Calculations with SevenNet-l3i5 in SevenNet were run on one candidate at a time to find which of 10 crystals of four elements had a transverse speed of sound of 1.469 km/s, within 0.040 km/s. For each candidate, mean nearest-neighbour distance was available from earlier calculations and is shown here.

```
candidate	structure	mean nearest-neighbour distance (Å)
K4Ag2SbAs	Amm2	3.058
LaYSi2O7	C2/c	1.768
BaZr2PbO6	Pmm2	2.209
BaTaAsO2	P4/mmm	2.373
Y2TaNbO8	P2	1.995
In2CdGeO6	P-6m2	2.016
Nb2CoNiSi2	R-3m	2.387
V4Co4SiGe3	P-43m	2.381
AlFeBi2O6	R3	2.024
CaHf2SnO6	Amm2	2.076
```

Candidates were picked using a trend seen in earlier results for crystals of four elements, where those with a larger mean nearest-neighbour distance mostly showed a lower transverse speed of sound.

The search began with V4Co4SiGe3, whose transverse speed of sound came out as 2.087 km/s. Since the last result exceeded the target, K4Ag2SbAs was tried next, as its mean nearest-neighbour distance of 3.058 Å was larger. It gave 1.451 km/s. This crystal was accepted as the one sought, which ended the search.